Matching a target density of states near the Fermi level within crystals of space group P2_1/m

Using PBEsol in GPAW 26.7.0, the density of states near the Fermi level was computed candidate by candidate to find, among 10 crystals of space group P2_1/m, one at 0.40 states/eV per atom within 0.01 states/eV per atom.

The following table lists the candidates together with their volume per atom, taken from earlier calculations.

| candidate | volume per atom (Å³) |
|---|---|
| HfTaSiGe | 16.5 |
| HfNiSiGe | 16.2 |
| TiIrSi2 | 14.0 |
| CoRuB2 | 8.6 |
| PdPtGe2 | 16.0 |
| Ge3C | 17.3 |
| ZrTiSi2 | 16.0 |
| In2CuSn | 21.6 |
| HfWSiGe | 16.0 |
| Ru2SiGe | 13.9 |

Earlier results for crystals of space group P2_1/m showed that those with a larger volume per atom mostly had a lower density of states near the Fermi level. This trend guided the choice of candidates.

1. First, 0.69 states/eV per atom was obtained for Ru2SiGe.
2. This result was too high, so a crystal with a larger volume per atom was taken next: In2CuSn, with 21.6 Å³, gave 0.39 states/eV per atom.

The result met the target of 0.40 states/eV per atom within the tolerance, and this crystal was taken as the one sought.